The search covers 11 crystals that contain molybdenum, looking for a formation energy of -0.247 eV/atom within 0.030 eV/atom, and each candidate is calculated individually with PBE in Quantum ESPRESSO. Here are the values of volume per atom for the candidates, all from earlier calculations:

```
candidate  structure  volume per atom (Å³)
Nb3Mo2CN4       Amm2                 10.66
NbPtIrMo5       Pmm2                 15.91
Al5Mo           R-3c                 15.50
TaMoN2          Imm2                 10.54
ZrHf2MoN4       P4mm                 11.48
MoSO6         P4/mmm                 11.42
W3Mo5          Im-3m                 15.88
WMo2           P-3m1                 15.88
WMo2N3          C2/m                 10.10
VMoC            P3m1                 11.75
HfMo2N3         C2/m                 10.69
```

The choice of candidates is guided by earlier results for crystals that contain molybdenum, in which a larger volume per atom has mostly gone together with a higher formation energy. The first candidate is VMoC, and its formation energy comes out at -0.366 eV/atom. The value falls short, so the next choice is Al5Mo, whose volume per atom of 15.50 Å³ is larger. Its result is -0.236 eV/atom. This is the crystal we were looking for, so the search stops here.